Calculations with PET-OMAD-S in UPET were used to find, among 13 crystals of space group P6/mmm, one whose maximum zone-centre phonon frequency without LO shift is 1347.8 cm⁻¹, within 40.0 cm⁻¹. One candidate was calculated at a time. The candidates are listed below together with their mean atomic mass, known from before.

```
candidate,mean atomic mass (u)
CaPt5,169.2
ZrB2,37.6
NaCdC12,20.0
LiZn2,45.9
CaCu5,59.6
LaHg2,180.0
YH2Cl,31.6
LaLuRu6Si4,86.1
YZn5,69.3
ZrCo3B2,48.3
Ti,47.9
WS3,70.0
NbP2,51.6
```

For crystals of space group P6/mmm, a higher mean atomic mass has been found in earlier results to go mostly with a lower maximum zone-centre phonon frequency without LO shift. The choice was guided by this.

First, LaLuRu6Si4 was calculated, with a result of 467.2 cm⁻¹. To bring the result up, NaCdC12 was taken next, as its mean atomic mass of 20.0 u is lower. It gave 1467.2 cm⁻¹. A straight line through the last two results puts the target at a mean atomic mass of about 27.9 u. Of the candidates left, YH2Cl comes nearest (31.6 u), and it gave 1321.6 cm⁻¹. With this value the target of 1347.8 cm⁻¹ is reached within the tolerance, and this crystal was taken as the answer after three runs.